Calculations with r2SCAN, carried out in the unnamed code, were used to determine the strain along [110] under uniaxial stress at which the volume per atom of Al2SbAs (P4/mmm) equals 21.289 Å³ within 0.020 Å³. Calculations are available only at the following settings: -1.2, 0, +1.2 and +2.4 %.

The search begins at 0 %, where the result is 21.013 Å³. As stretching a crystal usually gives it more volume, and the value obtained so far was too low, the search continued with +2.4 %. The result was 21.293 Å³.

The result is close enough to 21.289 Å³, so no further runs are needed. The search took two runs. An interpolation between the runs places the exact value of 21.289 Å³ near +2.37 %.